Biaxial strain in the (001) plane required for a given Fermi velocity of Mn3Al (I4/mmm)

For Mn3Al (I4/mmm), the biaxial strain in the (001) plane is adjusted until the calculated Fermi velocity lies within 0.004 ×10⁵ m/s of 2.564 ×10⁵ m/s. All runs use PBE in FLEUR. Crystal structures were relaxed beforehand with PBEsol. The set of permitted settings is restricted to -2, -1, 0, +1 and +2 %.

At 0 % the calculation yields 2.591 ×10⁵ m/s. Too high. With one point the direction is undetermined, so the next run is at +2 %: 2.539 ×10⁵ m/s.

A straight line through the two most recent runs puts the target at roughly +1.0 %. The next run uses +1 %, the closest possible setting, and yields 2.565 ×10⁵ m/s. At +1 %, with 2.565 ×10⁵ m/s, the target of 2.564 ×10⁵ m/s is met after three runs.